**Tuning the mean nearest-neighbour distance of NbAl2Ru3 (Cmmm) by strain along [001] under uniaxial stress**

We searched for the strain along [001] under uniaxial stress that brought the mean nearest-neighbour distance of NbAl2Ru3 (Cmmm) to 2.6189 Å, to within 0.0007 Å, using PBEsol calculations in VASP 6.6.1. Only a fixed set of settings was available for the simulations: 0, +1.2, +2.4 and +3.6 %.

At 0 %, the starting point, the result was 2.6089 Å.

The value so far was too low. Since stretching a crystal usually moves its atoms apart, the next run used +1.2 %, which gave 2.6138 Å.

According to a linear estimate from the last two points, the target lay at about +2.4 %. The run at +2.4 %, the nearest setting, gave 2.6187 Å.

That settled it. The result lay within the tolerance, and three runs had been enough.

Each run mentioned above is listed here in the order in which it was done.

| strain (%) | mean nearest-neighbour distance (Å) |
|---|---|
| 0 | 2.6089 |
| 1.2 | 2.6138 |
| 2.4 | 2.6187 |